**Target mean nearest-neighbour distance for MoPb2 (P6_422) and the strain along [1-100] under uniaxial stress that yields it**

For MoPb2 (P6_422), the strain along [1-100] under uniaxial stress is changed until the mean nearest-neighbour distance comes to 2.995 Å, within 0.001 Å. Method: MACE-MPA-0. Program: MACE. Runs are available only at -2.25, -1.5, -0.75 and 0 %.

Run 1 at 0 % gives 2.988 Å. First run: extreme setting, value too low. Remaining settings lie on one side. Run at -1.5 % gives 2.996 Å. This is within the tolerance. The search ends. An interpolation between the runs puts exactly 2.995 Å at about -1.313 %.